We have 8 crystals of space group R-3m and want the one whose minimum direct gap is 2.32 eV, give or take 0.07 eV. Using RPBE in VASP, we compute the minimum direct gap candidate by candidate. The geometries come from an earlier relaxation with PBE. The mean atomic mass is already known for every candidate, as listed below.

```json
[
  {"candidate": "Al4C3", "mean atomic mass (u)": 20.57},
  {"candidate": "Rb3Au3Sb2", "mean atomic mass (u)": 136.35},
  {"candidate": "B4C3", "mean atomic mass (u)": 11.32},
  {"candidate": "SiGe5N8", "mean atomic mass (u)": 35.95},
  {"candidate": "InCuO2", "mean atomic mass (u)": 52.59},
  {"candidate": "Pb2TeSe", "mean atomic mass (u)": 155.24},
  {"candidate": "K3Au3Sb2", "mean atomic mass (u)": 118.97},
  {"candidate": "SrCaBr4", "mean atomic mass (u)": 74.55}
]
```

Earlier results give a guide for crystals of space group R-3m: when the mean atomic mass is higher, the minimum direct gap is mostly smaller.

1. The first candidate, Al4C3, comes out at 2.00 eV.
2. That is too low, so next we take a crystal with a lower mean atomic mass: B4C3, whose mean atomic mass is 11.32 u. It gives 2.37 eV.

Close enough to 2.32 eV. This crystal is the one we were after.